This search asks which biaxial strain in its plane gives V2SeS3 (single layer) a band gap of 0.16 eV, within 0.02 eV. The calculations are done with r2SCAN in VASP 6.6.1. Runs can be done at 0, +1, +2 and +4 %, but not at any setting in between or beyond.

A first calculation at 0 % yields 0.51 eV. Starting at one end of the range gave a value above what we want. From here the search can only go one way, so we try +2 %. The result is 0.36 eV. A linear estimate from the last two runs points to about +4.7 %. We use +4 %, the nearest setting we can run, and obtain 0.15 eV. That meets the target of 0.16 eV. The search is complete after three runs.